Finding the share of P replaced by As that gives Al2In2SbP3 (Amm2) a chosen volume per atom

We want to know at which share of P replaced by As the volume per atom of Al2In2SbP3 (Amm2) reaches 25.794 Å³, within 0.100 Å³. We answer this with r2SCAN calculations in VASP. Runs are available at 0, 33.3, 66.7 and 100 % and at no other settings.

Starting at 0 %, we get a result of 25.064 Å³.

With the starting setting at the edge of what is available and its result below the target, the search can only proceed in one direction. It moves to 33.3 %, where the calculation returns 25.735 Å³.

The result is close enough to the target of 25.794 Å³, and no further runs are needed.